To pin down the share of Se replaced by S at which Se (P3_121) had a mean nearest-neighbour distance of 2.1361 Å, within 0.0100 Å, a series of PBE+D3(BJ) runs was made in VASP 6.6.1. Only a fixed set of settings was available for the simulations: 0, 33.3, 66.7, 83.3 and 100 %.

The initial run was made at 33.3 % and gave 2.2685 Å.

The value was above the target, but one run gave no direction, so the next was made at 0 %, giving 2.4442 Å.

A straight line through the last two runs reached the target at about 58 %. The nearest available setting was 66.7 %, which gave 2.1342 Å.

That settled it. The result lay within the tolerance, and three runs had been enough.

The following table gathers the runs described so far, from first to last.

```
share replaced (%)  mean nearest-neighbour distance (Å)
33.3                                             2.2685
0                                                2.4442
66.7                                             2.1342
```